Which biaxial strain in the (0001) plane gives ZnHgSe2 (R3m) an in-plane stress of −1.969 GPa within 0.200 GPa? Calculations with PBEsol in VASP answer this. Calculations are available only at -2, -1, +1 and +2 %.

We start at +1 % and obtain 0.907 GPa. The current value is too high. It is known that more stretching needs more tensile stress. Accordingly, −1 % comes next and yields −0.944 GPa. A straight line through the last two runs reaches the target at about −2.1 %. The nearest available setting is −2 %, which gives −1.911 GPa. This meets the target within the tolerance, which ends the search.